Using PBEsol in the unnamed plane-wave code, candidates from 10 elemental crystals are calculated in turn to find a phonon-limited resistivity at 300 K of 6 μΩ cm, within 1 μΩ cm. From earlier calculations, Fermi velocity for each candidate is as follows.

```
candidate,mean Fermi velocity (×10⁵ m/s)
Y (R-3m),2.7
Ca (hcp),3.3
Au (P6_3/mmc),12.9
Li (hcp),7.6
K (hcp),7.9
Ru (R-3m),5.5
Cu (fcc),10.9
Si (I4_1/amd),12.8
Na (C2/m),10.0
Li (R-3m),7.7
```

Guide for the choice: in earlier results for elemental crystals, Fermi velocity and phonon-limited resistivity at 300 K mostly move in opposite directions, a higher Fermi velocity with a lower phonon-limited resistivity at 300 K. The first candidate is Li (hcp). Its phonon-limited resistivity at 300 K comes out as 10 μΩ cm. Since the value is too high, K is tried next for its higher Fermi velocity of 7.9 ×10⁵ m/s. It gives 5 μΩ cm. That matches the target of 6 μΩ cm within the tolerance. Search done after two runs.